Locating the biaxial strain in the (001) plane that yields a desired volume per atom for Ni2PdRuGe4 (Pm)

For Ni2PdRuGe4 (Pm), we vary the biaxial strain in the (001) plane until the volume per atom matches 14.796 Å³ to within 0.020 Å³, calculated with PBE in SIESTA. No setting other than -2.25, -1.5, -0.75 and 0 % can be sampled.

Starting from 0 %, the calculation gives 15.023 Å³. The value obtained so far is too high. It is known that stretching a crystal usually gives it more volume, so the search moves to -0.75 % and obtains 14.918 Å³.

The last two results, joined by a straight line, meet the target at roughly -1.62 %. At -1.5 %, the nearest setting, the calculation yields 14.801 Å³. No further adjustment is required, as this result meets the tolerance.